## Which of the crystals of 5 elements has the wanted formation energy?

This search goes through 10 crystals of 5 elements, calculating one formation energy at a time with AM05 in SIESTA, until one comes within 0.07 eV/atom of −0.60 eV/atom. We already have the mean atomic mass for all candidates, as listed below.

| candidate | mean atomic mass (u) |
|---|---|
| TiNbWMoO8 (Pm) | 46 |
| SrLi2TaNbO7 (P4/mmm) | 41 |
| AlGa2InSbP3 (Pm) | 62 |
| NbVZnCdO7 (P1) | 39 |
| Y4Al2Si4SnPb (P-1) | 71 |
| ZnCd2HgSe2S2 (P3m1) | 89 |
| MgCd4HgSe3S3 (Cm) | 84 |
| CsRbP2H4O8 (Pm) | 26 |
| ZrHfTiSiS8 (I-4) | 50 |
| ZrHfTi2Nb2N6 (P3m1) | 53 |

We can narrow the search with a trend seen in earlier results for crystals of 5 elements: those with a higher mean atomic mass mostly also have a higher formation energy.

A first calculation for TiNbWMoO8 gives −2.33 eV/atom.

That is too low. Moving to a higher mean atomic mass, we take MgCd4HgSe3S3, whose mean atomic mass is 84 u. Its result is −0.65 eV/atom.

That is close enough to −0.60 eV/atom, and the search among the crystals is complete.